Which share of La replaced by Sc gives LaS (rock salt) a lattice parameter c of 5.140 Å, within 0.030 Å? Each run is a PBEsol calculation in VASP 6.6.1. The available settings are 0, 33.3, 66.7 and 100 %, and no runs can be made at other values.

First run at 0 %: 5.803 Å. The first run used a setting at one end of the available range, and its value came out too high. Only settings on one side remain, so the next run uses 66.7 %. It gives 5.472 Å. The last step moved toward the target but fell short, so 100 % is next. It gives 5.155 Å. That lies close enough to the target of 5.140 Å, and the search stops here after three runs.